One candidate at a time, SCAN calculations in GPAW 26.7.0 are used to find which of 12 crystals that contain arsenic reaches a band gap of 0.724 eV, to within 0.070 eV. The crystal structures had been relaxed beforehand with PBEsol. Candidates and their mean atomic masses, known in advance:

\begin{tabular}{lr}
\hline
candidate & mean atomic mass (u) \\
\hline
MoAs (I4\_1md) & 85.44 \\
GaInAs2 (R3m) & 83.60 \\
Al3Ga2As3P2 (Cm) & 50.71 \\
Al2In2SbAsP2 (Pm) & 67.78 \\
Al3Ga3As4P2 (Cm) & 54.31 \\
NaFeAs (P4/nmm) & 51.25 \\
Al2InAs2P (P3m1) & 58.27 \\
MgAs2O6 (P4\_2/mnm) & 30.02 \\
NiAs (NiAs type) & 66.81 \\
AlGaSbAs (R3m) & 73.35 \\
Al5InAs3P3 (P1) & 47.28 \\
BaMn2As2 (I4/mmm) & 79.41 \\
\hline
\end{tabular}

Earlier results for crystals that contain arsenic show that those with a higher mean atomic mass mostly have a smaller band gap. This trend, which holds for crystals that contain arsenic, was used to guide the choice.

The search begins with MgAs2O6, which gives 1.141 eV. The value exceeds the target. A higher mean atomic mass is chosen, that of Al5InAs3P3 (47.28 u), giving 1.784 eV. The result for Al5InAs3P3 moved away from the target, against the rule of thumb. The mean atomic mass is therefore not all that counts. The search is continued. To bring the value down, AlGaSbAs is calculated (mean atomic mass 73.35 u, higher): 0.715 eV. This matches the target within the tolerance, and the search ends with this crystal.